Target density search across crystals of space group I4/mmm

Goal: find which of 10 crystals of space group I4/mmm has a density of 5.2 g/cm³, within 0.3 g/cm³. We calculate the density one candidate at a time with r2SCAN in the unnamed code. The mean atomic mass is already known for every candidate:

| candidate | mean atomic mass (u) |
|---|---|
| Be12Ni | 12.8 |
| Sc2AlN3 | 26.5 |
| AgSn3 | 116.0 |
| Ba3In2Cl2O5 | 66.0 |
| Ti3CN2 | 30.6 |
| TaAl2Ni | 73.4 |
| RbK2Mn2F7 | 33.9 |
| Al7Pt | 48.0 |
| ZrTa2N3 | 82.5 |
| W3Si4 | 94.8 |

Among crystals of space group I4/mmm, a higher mean atomic mass mostly goes with a higher density, according to earlier results. The search uses this to pick candidates.

First candidate: ZrTa2N3. Its density comes out at 12.4 g/cm³. The result lies above the target. Next is Be12Ni, whose mean atomic mass is lower (12.8 u), and it yields 2.6 g/cm³. Linear estimate: a mean atomic mass of about 31.3 u. Nearest remaining candidate: Ti3CN2 (30.6 u). Result: 5.2 g/cm³. The result meets the target of 5.2 g/cm³, so this crystal is the answer.